Which biaxial strain in the (001) plane gives LaH2 (fluorite) a volume per atom of 15.270 Å³? A deviation of up to 0.010 Å³ is accepted. The volume per atom is calculated with PBE in SIESTA. Only -1, -0.5, 0, +0.5 and +1 % are open to calculation.

The first setting tried is 0 %. It yields 15.127 Å³. The value so far is too low. Since stretching a crystal usually gives it more volume, the next setting is +1 %. It gives 15.269 Å³. The target is 15.270 Å³, and this result lies within the tolerance. We stop here.